### Finding the pressure that gives Sr2IrS2O2 (I4/mmm) the wanted volume per atom

The aim here is to find the pressure at which Sr2IrS2O2 (I4/mmm) has a volume per atom of 16.007 Å³, within 0.060 Å³. The calculations use PBEsol in VASP. Runs exist for 0, 2.5, 5 and 7.5 GPa and for no other settings.

At 0 GPa, the first result is 17.241 Å³. The value so far is too high. Since pressure lowers the volume per atom, the next setting to try is 5 GPa, which gives 16.372 Å³. From the last two runs, a linear estimate gives roughly 7.1 GPa. The next run is at 7.5 GPa, the nearest available, and gives 16.034 Å³. This is close enough to the target of 16.007 Å³, and the search ends after three runs.